At which biaxial strain in the (0001) plane does the minimum direct gap of Cd2TeSe (P3m1) reach 0.217 eV, within 0.004 eV? I answer this with PBE+D3 calculations in CP2K. The available settings are -1.6, -0.8, 0, +0.8 and +1.6 %, and I have no runs between them.

The run at −1.6 % comes first and gives 0.148 eV. The first run uses the setting at one end of the range and gives a value that is too low. Only settings on one side remain, so −0.8 % comes next. It gives 0.176 eV.

The last two runs, joined by a straight line, point to about +0.37 %. I take 0 % as the nearest setting and obtain 0.198 eV. A linear estimate gives about +0.69 %. The nearest setting to that is +0.8 %, where the result is 0.217 eV. This falls within the tolerance, so I ended the search.

For reference, here are all of these runs in the order in which I carried them out.

```
strain (%),minimum direct gap (eV)
-1.6,0.148
-0.8,0.176
0,0.198
0.8,0.217
```